**Locating a crystal with a given band gap among crystals that contain gallium**

Among 12 crystals that contain gallium, which one has a band gap of 0.757 eV, to within 0.100 eV? Each candidate is calculated in turn with HSE06, using VASP. Before these calculations, all structures were relaxed using PBE.

Each candidate is listed below together with its mean atomic mass, which is known in advance.

| candidate | mean atomic mass (u) |
|---|---|
| GaCuO2 (P6_3/mmc) | 41.3 |
| BaGaSnH (P3m1) | 81.7 |
| ScGaCu2O4 (P-3m1) | 38.2 |
| Ga2In2Sb3P (R3m) | 95.7 |
| GaIn3P4 (R3m) | 67.3 |
| GaIn2P3 (I-4m2) | 65.4 |
| Y2GaInN4 (P-42m) | 52.3 |
| Lu2GaInO6 (P-6m2) | 63.0 |
| Al2Ga3Sb2As3 (R3m) | 73.1 |
| AlGaIn2O6 (R3) | 42.2 |
| Cs2Ga2SO3 (R-3m) | 60.7 |
| AlGaIn2Sb2As2 (Pm) | 90.0 |

To guide the choice, we rely on earlier results for crystals that contain gallium: where the mean atomic mass is higher, the band gap is mostly smaller. The search begins with Y2GaInN4, for which the result is 1.599 eV. This is too high, so the next candidate should have a higher mean atomic mass: Lu2GaInO6, with 63.0 u. It gives 3.659 eV. This result for Lu2GaInO6 goes against the rule of thumb, moving away from the target. The mean atomic mass is evidently not the only factor, so the search goes on. To bring the value down, we pick a crystal with a higher mean atomic mass: Ga2In2Sb3P, at 95.7 u. This gives 0.000 eV. A straight line through the last two results puts the target at a mean atomic mass of about 88.9 u. Of the remaining candidates, AlGaIn2Sb2As2 comes nearest (90.0 u), and it gives 0.447 eV. A linear estimate from the last two results suggests a mean atomic mass of about 86.0 u. Among those left, BaGaSnH is nearest, with 81.7 u. Its result is 0.691 eV. That matches the target of 0.757 eV within the tolerance, and the search is complete after five runs.